Al2SbAs (R3m): biaxial strain in the (11-20) plane needed for a given strain normal to the plane

Target: a strain normal to the plane of 1.25 % (within 0.10 %) for Al2SbAs (R3m). The biaxial strain in the (11-20) plane is varied and each setting is calculated with PBE in GPAW. Calculations are available only at -2, -1, +1 and +2 %.

The search begins at -1 % with a result of 0.62 %.

So far the value is too low. It is known that a crystal that is stretched in a plane usually gets thinner across it. Accordingly -2 % is tried next and yields 1.30 %. The result meets the target of 1.25 % within the tolerance. The search is complete.